The task is to find which of 9 crystals of three elements has a band gap of 2.25 eV, within 0.10 eV. The band gap is calculated for one candidate at a time with PBE0 in VASP 6.6.1. The relaxation of the structures was carried out with PBEsol, before the calculations reported here. Each candidate's mean atomic mass is known in advance. The values are:

```
candidate     structure  mean atomic mass (u)
Hf3Si3N8            P-6                    52
TiNiGe     half-Heusler                    60
TiSi3O8            Immm                    22
ZrHfO4            I-4m2                    56
Si4SnC5             R3m                    29
Sc2AlN3          Cmc2_1                    26
HfNiGe     half-Heusler                   103
GaAlP2             Pmm2                    40
La2AsN             P3m1                    92
```

Earlier results for crystals of three elements show that those with a higher mean atomic mass mostly have a smaller band gap. This guides which candidate to try next.

The first candidate is Sc2AlN3, and its band gap comes out as 2.62 eV. Too high, so we choose a higher mean atomic mass. The next candidate is Si4SnC5 (29 u), which gives 2.32 eV. This is the crystal the search was looking for.